Our task is to find a crystal. It should have a band gap of 1.333 eV, within 0.050 eV. The candidates are 8 crystals that contain tin, and we calculate them one by one with mBJ in VASP 6.6.1. Keep in mind how the structures were prepared. They were relaxed earlier with rVV10. The mean atomic mass does not need to be calculated. The table below gives it for every candidate.

```
candidate	structure	mean atomic mass (u)
ZnGeSn2O4	Pm	55
ZnSnS2	Pm	62
GeSnO2	P4/nmm	56
HgSnS2	Pm	96
ZnSn3O4	Pmm2	61
ZnGe2SnO4	Pmm2	49
Ge3Sn5O8	P4mm	59
Sn4TeSeS2	Pm	93
```

Earlier work on crystals that contain tin gives us a hint. If the mean atomic mass is higher, the band gap is mostly smaller. We follow this hint when choosing.

Our first choice is Sn4TeSeS2. For it we obtain 0.784 eV. The result is below what we want. We turn to ZnSn3O4, which has a lower mean atomic mass of 61 u. Its calculation gives 1.339 eV. This is the crystal we were looking for. The search stops here.